The question is which of 8 crystals of four elements has a band gap of 0.795 eV, within 0.100 eV. The band gap is calculated with HSE06+D3(BJ) in VASP, for one candidate at a time. The geometry of each crystal was relaxed beforehand, using LDA.

For each candidate, the known mean atomic mass is listed below.

```
candidate,mean atomic mass (u)
MgZn2CdO4 (P4/mmm),41.43
Al4Sb2AsP (Ama2),57.17
Ba3NaSbO6 (R-3c),59.34
Al3Ga3Sb5P (P3m1),77.49
In4Sb2AsP (Ama2),101.09
Ga4Sb2AsP (Ama2),78.54
RbNaPb2Cl6 (P4/mmm),73.56
Ba3NaBiO6 (R-3c),67.27
```

Among crystals of four elements, the mean atomic mass and the band gap mostly move in opposite directions. So a higher mean atomic mass points to a smaller band gap. This guides the next choice.

The first candidate is Al4Sb2AsP. Its band gap comes out as 1.562 eV.

The result is too high. The next candidate is Ba3NaSbO6, with a higher mean atomic mass of 59.34 u. It gives 4.814 eV.

The value for Ba3NaSbO6 does not follow the rule of thumb. It moved away from the target. Other factors besides the mean atomic mass matter. The search continues. Since the value is above the target, the search moves to a higher mean atomic mass. Ga4Sb2AsP, at 78.54 u, yields 0.849 eV.

The value is close enough to 0.795 eV. This crystal is therefore the answer.